### Strain along [010] under uniaxial stress as a means of setting the uniaxial stress of NbB (Cmcm)

This study identifies, by calculation, the strain along [010] under uniaxial stress required for the uniaxial stress of NbB (Cmcm) to equal -5.147 GPa within 0.500 GPa. All runs use PBEsol as implemented in the unnamed code. Runs are available exclusively at -1, -0.5, +0.5 and +1 %, and no intermediate settings were examined.

An initial run at +0.5 % yields 2.467 GPa.
The present value is too high. Because more stretching needs more tensile stress, the appropriate next setting is -1 %, and this yields -5.296 GPa.
As this matches -5.147 GPa within the tolerance, the procedure is complete after two runs.
Interpolation between runs places the exact target of -5.147 GPa at approximately -0.971 %.